The goal is a maximum zone-centre phonon frequency without LO shift of 358 cm⁻¹, within 8 cm⁻¹, and the candidates are 11 crystals that contain copper. Calculations with PET-OMat-S in UPET are done for one candidate at a time.

For each candidate, the mean atomic mass is already known and is given in the following table.

\begin{tabular}{lr}
\hline
candidate & mean atomic mass (u) \\
\hline
Cu3BiP (Pmm2) & 86.1 \\
In2FeCu4W (R-3m) & 90.4 \\
NiCuSi (half-Heusler) & 50.1 \\
Al6CuRu (P-6m2) & 40.8 \\
MgCdCuO3 (Cmcm) & 41.4 \\
AlCu2W (P4/mmm) & 84.5 \\
TaCuAgPt (Pmmm) & 136.9 \\
CuAgAuSn (P3m1) & 121.8 \\
MnGaCuPt (F-43m) & 95.8 \\
BaCuSn3 (I4mm) & 111.4 \\
Al4Ni5Cu (P4/mmm) & 46.5 \\
\hline
\end{tabular}

Since earlier results for crystals that contain copper mostly pair a higher mean atomic mass with a lower maximum zone-centre phonon frequency without LO shift, the mean atomic mass of each candidate serves as a guide to its maximum zone-centre phonon frequency without LO shift.

1. First, Al6CuRu is calculated, giving 371 cm⁻¹.
2. That is too high. A candidate with a higher mean atomic mass is needed, so Al4Ni5Cu (46.5 u) comes next and gives 353 cm⁻¹.

That value is close enough to 358 cm⁻¹, so this crystal is the one sought, found after two runs.